**Matching a wanted minimum direct gap within a set of crystals that contain magnesium**

We look for a minimum direct gap of 0.36 eV, within 0.08 eV, among 12 crystals that contain magnesium. Each candidate is calculated separately. The method is LDA, the program FLEUR MaX-R8.1. The atomic positions and cells had been relaxed with r2SCAN before these runs. The table gives the known mean atomic mass of each candidate.

| candidate | mean atomic mass (u) |
|---|---|
| Mg3Sb2 (Pn-3m) | 63.29 |
| Mg4Zn3O7 (R-3m) | 28.95 |
| SrMg2Bi2 (P-3m1) | 110.84 |
| Mg3P2 (Pn-3m) | 26.97 |
| MgZn3O4 (Pmc2_1) | 35.56 |
| MgCd2S3 (P6_3mc) | 57.55 |
| MgCd2Te3 (P3m1) | 105.32 |
| Mg4ZnCdO6 (P-3m1) | 30.92 |
| CsKMgSe2 (P-4m2) | 70.85 |
| Ba2MgMoO6 (Fm-3m) | 49.09 |
| MgZn2O3 (P3m1) | 33.84 |
| MgO (zinc blende) | 20.15 |

The mean atomic mass helps us here. In earlier results for crystals that contain magnesium, crystals with a higher mean atomic mass mostly had a smaller minimum direct gap.

The first candidate is Mg4ZnCdO6. Its minimum direct gap comes out as 2.24 eV.

Too high. We need a higher mean atomic mass, so we take MgCd2Te3 (105.32 u). It gives 0.83 eV.

The value is above the target. Next comes SrMg2Bi2, whose mean atomic mass is higher at 110.84 u. The result is 0.40 eV.

This crystal meets the target of 0.36 eV. The search ends after three runs.